I want to know at which biaxial strain in the (10-10) plane the mean nearest-neighbour distance of ZnCdO2 (R3m) reaches 2.0057 Å, within 0.0010 Å. I answer this with r2SCAN calculations in the unnamed code. The available runs cover -1.5, 0, +1.5 and +3 % and nothing in between.

At 0 % the result is 2.0152 Å.

At this point the value was too high, and it is known that stretching a crystal usually moves its atoms apart. Following that, I tried -1.5 %, which gave 2.0059 Å. This lies close enough to the target of 2.0057 Å, and I stopped after two runs.